Among 10 crystals of three elements, we look for one with a minimum direct gap of 1.92 eV, within 0.05 eV. The minimum direct gap is calculated with HSE06@PBE using GPAW 26.7.0, for one candidate after another. The crystal structures were relaxed beforehand with PBE+D3(BJ), a different method from the one used for these values.

For each candidate we already know the mean atomic mass, as the following table shows.

```
candidate         mean atomic mass (u)
Hf5Se4S6 (Cm)                    93.38
CaSnF4 (P4/nmm)                  39.13
SiPbN2 (P3m1)                    65.82
Hf2Se3S3 (Pm)                    86.26
SiPBr (Ima2)                     46.32
ZnSn2O3 (P2_1/m)                 58.47
As4P3Cl3 (Pc)                    49.90
ZnSnO2 (P2_1/m)                  54.02
Mo4Se5S3 (Cm)                    72.90
HfPtSe4 (C2/m)                  114.91
```

The choice is guided by earlier results for crystals of three elements. In these, a higher mean atomic mass mostly comes with a smaller minimum direct gap.

1. First we calculate As4P3Cl3 and obtain 1.28 eV.
2. That is too low, so the next candidate should have a lower mean atomic mass: CaSnF4, at 39.13 u. It gives 4.55 eV.
3. A straight line through the last two results puts the target at a mean atomic mass of about 47.79 u. Of the remaining candidates, SiPBr comes nearest, with 46.32 u, and gives 1.95 eV.

With this result the search ends: this crystal is the one that was looked for.